The question now is at which biaxial strain in the (001) plane the band gap of Rb2WO4 (C2/m) reaches 4.75 eV, to within 0.01 eV. I answer it with PBE calculations in SIESTA. The crystal structures had been relaxed beforehand with a different method, PBEsol. For this question I work with the settings 0, +0.75, +1.5 and +2.25 % only, because those are the ones at which a run can be done.

Starting at +0.75 %, I find 4.71 eV.
That is too low, and a single run does not tell me which way to go, so I try +1.5 % next. This gives 4.68 eV.
A straight line through the last two runs reaches the target at about −0.25 %. The nearest setting available is 0 %, which gives 4.75 eV.
This is close enough to the target of 4.75 eV, and the search ends after three runs.